MoSe2 (P6_3/mmc): adjusting pressure to reach a chosen band gap

This search fixes the pressure for which MoSe2 (P6_3/mmc) reaches a band gap of 0.50 eV, give or take 0.01 eV. Calculations: PBE+D3(BJ), GPAW 26.7.0. The setup allows runs at 0, 1, 2 and 4 GPa and at no other settings.

Starting point 0 GPa. Result: 0.72 eV. The value from the first run, at an end of the range, is too high. The search therefore continues on the remaining side with 1 GPa, and the result is 0.65 eV. We fit a straight line to the last two runs, which hits the target near 3.1 GPa. The run at 4 GPa, closest to that, gives 0.50 eV. The value is close enough to 0.50 eV, so the search closes after three runs.